## How to screen crystals of space group P-3m1 for a target volume per atom

Using LDA in SIESTA 5.4.2, we will calculate the volume per atom of 9 crystals of space group P-3m1 one by one until we find one at 11.682 Å³, allowing a deviation of 0.500 Å³. The following table shows the mean atomic mass of each candidate, known in advance.

```
candidate,mean atomic mass (u)
GeSn3Se8,88
ZrTiS4,45
Sb2S3,68
PtSnS4,74
HfSnSe4,102
Ti3Al2Mo3C4,44
YIn5N6,62
InCu2Ag,87
TaSnSe4,103
```

For crystals of space group P-3m1, earlier results show a common pattern: when the mean atomic mass is higher, the volume per atom is mostly larger as well. Let's use that to pick candidates.

To start, we calculate YIn5N6 and obtain 12.682 Å³. That is too high, so next is a crystal with a lower mean atomic mass: ZrTiS4, at 45 u. It gives 19.192 Å³. This time the rule of thumb did not hold: ZrTiS4 took us further from the target. Clearly the mean atomic mass is not the only factor, so we go on. Because the result is too high, we choose Ti3Al2Mo3C4, whose mean atomic mass of 44 u is lower. Its result is 11.905 Å³. Here we have found the crystal we wanted, after three runs.